Take 10 crystals of three elements. We look for a longitudinal speed of sound of 5.5 km/s, with a tolerance of 0.1 km/s. We calculate one crystal after another with LDA in CP2K 2026.2.

The table below lists the mean nearest-neighbour distance for each candidate. These values come from earlier calculations.

```
candidate         structure  mean nearest-neighbour distance (Å)
Hg4TeS3               I-42m                               2.5583
Ge2SeS                 R-3m                               2.6848
Al4SbAs3                 Cm                               2.4586
GaAlSb2              Pmn2_1                               2.6263
Si4Ge5Sn                I-4                               2.3940
YTiO3      cubic perovskite                               2.0597
LaZnHg2             Heusler                               3.0865
Ge2SeS               P4/mmm                               2.7062
SiGe4Sn3              P-43m                               2.4860
GaInS2               P4/mmm                               2.6794
```

Earlier results give us a hint for crystals of three elements. Those with a larger mean nearest-neighbour distance mostly have a lower longitudinal speed of sound. We let this guide the choice.

1. First up is Hg4TeS3, which gives 3.1 km/s.
2. Below target. We go to Si4Ge5Sn, with its smaller mean nearest-neighbour distance of 2.3940 Å, and get 5.8 km/s.
3. Use the last two results for a linear estimate. It gives a mean nearest-neighbour distance near 2.4123 Å. The best match left is Al4SbAs3, at 2.4586 Å, which gives 5.5 km/s.

That is close enough to the target. This crystal is the one, and it took three runs to find.